Search for a target formation energy among crystals that contain aluminium

The aim is to find, among 9 crystals that contain aluminium, one with a formation energy of -0.386 eV/atom to within 0.030 eV/atom. Candidates are calculated one after another using LDA in GPAW 26.7.0. For each candidate, the volume per atom is known from earlier calculations and is given here.

| candidate | structure | volume per atom (Å³) |
|---|---|---|
| Al4Ni2CuAg | P4/mmm | 12.608 |
| Al8CuAg6Pt | Pmmm | 15.135 |
| Ti2AlGa | Pmm2 | 14.995 |
| Al2CuAgS4 | I-4 | 18.821 |
| Al3Ga4As7 | Cm | 22.354 |
| AlCuTe2 | P3m1 | 26.128 |
| V3Al3N8 | P-6 | 12.076 |
| Al3NiRh2 | P-3m1 | 12.538 |
| Al2Ru | I4/mmm | 13.405 |

For crystals that contain aluminium, earlier results indicate that the formation energy is mostly higher where the volume per atom is larger. This trend guides the choice.

The first candidate is AlCuTe2, with a calculated formation energy of -0.232 eV/atom. Because the last result is too high, Al3Ga4As7 is chosen next for its smaller volume per atom, 22.354 Å³. It yields -0.378 eV/atom. That crystal meets the target of -0.386 eV/atom, and the search stops here.